**Which thickness of a film with (100) faces sets the net spin moment per atom of TaMnSi4 (C2/m) to a given value**

Calculations with PBEsol in CP2K were used to find the thickness of a film with (100) faces at which the net spin moment per atom of TaMnSi4 (C2/m) is 0.191 μB, within 0.008 μB. Structures were not relaxed at this level but taken from a PBE relaxation. The setting can only take the values 3.9, 7.8, 11.7 and 15.6 Å.

At 11.7 Å the result is 0.216 μB.

Too high. With a single point the direction is unknown, so a second run at 15.6 Å: 0.196 μB.

This meets the target within the tolerance. Total: two runs.